Finding the right strain along [1-100] under uniaxial stress for the volume per atom of AlB5N6 (P-62m)

You wanted to know what strain along [1-100] under uniaxial stress brings the volume per atom of AlB5N6 (P-62m) to 9.331 Å³, give or take 0.020 Å³. I ran PET-OMat-S+D3(BJ) calculations in UPET 0.3.1 to find out. The set-up only allows runs at -4.5, -3, -1.5 and 0 %, so I can't check any intermediate values.

Starting at 0 %, I obtained 9.419 Å³. Because stretching a crystal usually gives it more volume, a value that is too high tells you which side of the range to search. I therefore went to -1.5 % and got 9.332 Å³. That falls within the tolerance, so no further runs were needed.